The aim here is to find the biaxial strain in the (0001) plane at which MoSeS (P-6m2) attains a maximum zone-centre phonon frequency without LO shift of 450.39 cm⁻¹, to within 1.00 cm⁻¹. The answer comes from calculations with PBE+D3(BJ), run in GPAW. Calculations are available only at the following settings: -2, -1, 0, +1 and +2 %.

The search begins at 0 %, where the result is 456.33 cm⁻¹.

This is too high, and a single run does not show which way to go, so a second run is made at +1 %. It gives 450.91 cm⁻¹.

The result falls within the tolerance, which concludes the search.